**Identification of a crystal with a target formation energy among crystals of space group R-3m that contain gold**

The question to be answered is which of 9 crystals of space group R-3m that contain gold has a formation energy of -0.2960 eV/atom, within 0.0600 eV/atom. The formation energy is calculated for one candidate at a time with r2SCAN in VASP. Below, each candidate is listed together with its known mean atomic mass.

| candidate | mean atomic mass (u) |
|---|---|
| ScAuSe2 | 99.97 |
| ScAuS2 | 76.51 |
| ScAuTe2 | 124.28 |
| ScAuO2 | 68.48 |
| Cs4Au7Sn2 | 165.22 |
| Co3Au3Sn2 | 125.64 |
| NiAu | 127.83 |
| AgAuO2 | 84.21 |
| NaAuBr2 | 94.94 |

For crystals of space group R-3m that contain gold, earlier results indicate that the formation energy is mostly higher where the mean atomic mass is higher. This trend is used in choosing the next candidate. The first candidate is NaAuBr2, and its formation energy is found to be -0.8689 eV/atom. This is too low, so a crystal with a higher mean atomic mass is taken next: ScAuTe2, whose mean atomic mass is 124.28 u. It gives -0.8443 eV/atom. The value lies below the target. A candidate with a higher mean atomic mass is therefore needed, and NiAu, with 127.83 u, is calculated, giving 0.2041 eV/atom. This is too high, so a crystal with a lower mean atomic mass is taken next: Co3Au3Sn2, whose mean atomic mass is 125.64 u. It gives 0.1572 eV/atom. On the basis of the results obtained and the rule used to guide the search, the required crystal is expected to have a mean atomic mass between 124.28 u and 125.64 u. None of the candidates not yet calculated falls within this interval. The closest value found is that of Co3Au3Sn2, 0.1572 eV/atom, and the search is therefore ended after four runs.